**Determination of the share of Br replaced by Cl at which MgBr2 (CdI2 type) attains a specified mean nearest-neighbour distance**

The question considered is which share of Br replaced by Cl brings the mean nearest-neighbour distance of MgBr2 (CdI2 type) to 2.50 Å, with a tolerance of 0.01 Å. It is answered by PBE+D3(BJ) calculations in VASP. Calculations are available only at the following settings: 0, 25, 75 and 100 %.

At 0 %, the initial calculation yields 2.67 Å. The search began at the end of the range of settings. That result exceeded the target, which leaves settings in only one direction. Accordingly, 75 % followed, with a result of 2.53 Å. On a straight line through the last two results, the target lies at approximately 91 %. At 100 %, the closest available setting, the value is 2.50 Å. The search is complete. The setting 100 % gives 2.50 Å, within the tolerance.